The question is which of 16 crystals of space group P-4m2 has an effective electron mass of 0.863 mₑ, within 0.030 mₑ. The effective electron mass is calculated one candidate at a time with LDA in VASP 6.6.1. For each candidate, the band gap is already available from earlier calculations. These values are collected in the following table.

| candidate | band gap (eV) |
|---|---|
| B2PN | 0.4 |
| Hf3SnO8 | 2.7 |
| Hf4TiSi2SnO16 | 3.8 |
| SiGeS4 | 1.2 |
| CsKCdSe2 | 0.9 |
| Al2AsP | 1.1 |
| CaZnO2 | 1.8 |
| AlBP2 | 0.5 |
| ZrHf3O8 | 4.3 |
| Cd2TeSe | 0.4 |
| Al6AsP5 | 1.3 |
| In6AsP5 | 0.4 |
| Hf3TiO8 | 2.3 |
| AlB3N4 | 3.2 |
| InAlSb2 | 0.6 |
| InBN2 | 0.9 |

Among crystals of space group P-4m2, a larger band gap mostly goes with a larger effective electron mass. The search uses this rule to choose the next candidate.

1. Candidate one is Hf3SnO8. Its calculated effective electron mass is 0.454 mₑ.
2. The value is below the target. The next candidate needs a larger band gap. Hf4TiSi2SnO16 has 3.8 eV and gives 0.713 mₑ.
3. The result falls short of the target. So we choose ZrHf3O8, whose band gap is larger at 4.3 eV. Its result is 0.856 mₑ.

This is the crystal that was looked for. No further candidates need to be checked.